We search 11 crystals that contain sodium for a formation energy of −0.44 eV/atom, allowing 0.10 eV/atom. The candidates are calculated one after another with PBEsol, using the unnamed plane-wave code. The mean nearest-neighbour distance of the candidates, from earlier calculations, is as follows.

```
candidate              mean nearest-neighbour distance (Å)
NaLaZrHfO6 (Cm)                                      2.132
NaCrS2 (R-3m)                                        2.505
NaLiCl2 (R-3m)                                       2.631
Na4AgAu3Te2Se2 (Fmm2)                                2.881
BaNaTa2O6 (P4/mmm)                                   2.171
NaLi2Rh3O6 (C2/m)                                    2.077
Na4HgAs2 (R-3m)                                      2.771
NaYAg5Ir5 (Cmm2)                                     2.641
NaCuH2O2 (C2)                                        1.348
KNaNb2O6 (R3m)                                       2.046
Na2LiSc3N3Cl3 (Cm)                                   2.326
```

Earlier results for crystals that contain sodium show that those with a larger mean nearest-neighbour distance mostly have a higher formation energy. This guides the choice.

For the first candidate, Na2LiSc3N3Cl3, the calculation gives −1.63 eV/atom. To bring the value up, we pick a crystal whose mean nearest-neighbour distance is larger: Na4HgAs2, at 2.771 Å. The result is −0.38 eV/atom. Since this result lies within the tolerance, this crystal is the one sought.